Goal: which of 12 crystals of space group I-4 that contain oxygen has a band gap of 6.6 eV, within 0.2 eV? Band gap calculated one candidate at a time, with HSE06 in VASP. Structures were relaxed beforehand with a different method, PBEsol. Mean atomic mass is already known for every candidate. Listed below.

| candidate | mean atomic mass (u) |
|---|---|
| ZnSO4 | 26.91 |
| SrCaTiPbO6 | 47.88 |
| BaMgWMoO8 | 47.45 |
| BPO4 | 17.63 |
| ZrHfSi2O8 | 37.82 |
| AlPO4 | 20.33 |
| ScNbGe2O8 | 34.26 |
| Zr2SiGeO8 | 34.26 |
| GaPO4 | 27.45 |
| BaCaWMoO8 | 48.77 |
| BaCdWMoO8 | 54.79 |
| WMoPb2O8 | 68.52 |

We pick using a trend seen before in crystals of space group I-4 that contain oxygen. Those with a higher mean atomic mass mostly have a smaller band gap. The trend is not assumed beyond crystals of space group I-4 that contain oxygen. AlPO4 first. Result: 7.6 eV. Over target, so higher mean atomic mass next. Candidate GaPO4, mean atomic mass 27.45 u. Result: 6.8 eV. That matches the target of 6.6 eV. This is the crystal we looked for.